The aim is to find the pressure at which the lattice parameter c of PdTe2 (CdI2 type) reaches 4.96 Å, within 0.01 Å, using PBEsol calculations in GPAW. The available settings are 0, 1.5, 3 and 6 GPa, and runs at settings in between are not possible.

Starting at 0 GPa, the calculation gives 5.07 Å. So far the result is too high. It is known that pressure usually shortens the lattice parameters. Following this, the search moves to 1.5 GPa and obtains 5.01 Å.

From the last two runs, a straight line puts the target at about 2.7 GPa. Closest to that is 3 GPa, with a result of 4.96 Å. That is close enough to 4.96 Å, and the search stops after three runs.